# Tuning the Young's modulus of BeCu2GeTe4 (I-4) by share of Te replaced by Se

At which share of Te replaced by Se the Young's modulus of BeCu2GeTe4 (I-4) reaches 85 GPa, within 1 GPa, is determined below by a series of PBEsol calculations in the unnamed plane-wave code. The available runs are restricted to the settings 0, 25, 50 and 75 %.

At 25 %, the first run yields 78 GPa. The value is too low, but one run alone does not indicate the direction of change, so a second run follows at 50 %, giving 80 GPa. The direction of the last step was correct, but the target was not reached. Continuing to 75 % gives 85 GPa. This lies within the tolerance, and the search is complete after three runs.